The question is at which strain along [0001] under uniaxial stress the minimum direct gap of Al3SbAs2 (P3m1) reaches 1.391 eV, within 0.008 eV. I answered it with calculations using HSE06@PBE in GPAW. The crystal structures had been relaxed with PBEsol before these calculations. As for the grid, it covers -1.5, -0.75, 0, +0.75 and +1.5 % and nothing in between, since no other settings could be run.

First try: +1.5 %, which gives 1.290 eV. With the first run at the end of the range already too low, the search could only move one way. Running +0.75 % gave 1.342 eV. The last two results, joined by a straight line, hit the target at roughly +0.04 %. So next is 0 %, giving 1.386 eV. Close enough: the result is within tolerance, and three runs were needed in total.